Target: an electron affinity of 4.565 eV for Bi2Sb4Te3Se6 (single layer), within 0.030 eV. Setting: biaxial strain in its plane. Method: PBE+D3(BJ) in CP2K. Structure relaxation was done separately, with PBE, ahead of the calculations reported here. Runs can be done only at -2.4, -1.2, 0, +1.2 and +2.4 %, and at no other settings.

At 0 %, the first result is 4.815 eV. The value is too high so far. One run is not enough to tell which direction helps, so we try +1.2 % next, which gives 4.968 eV.

Drawing a straight line through the last two results puts the target near -2.0 %. We run the nearest available setting, -2.4 %, and get 4.501 eV. The results at -2.4 % and 0 % bracket the target. A run at -1.2 %, between them, gives 4.666 eV. The target of 4.565 eV lies between what -2.4 % and -1.2 % give, and those two are neighbours, so no setting remains to try. Neither result is within tolerance. The best available is -2.4 % with 4.501 eV, and linear interpolation suggests about -1.9 %.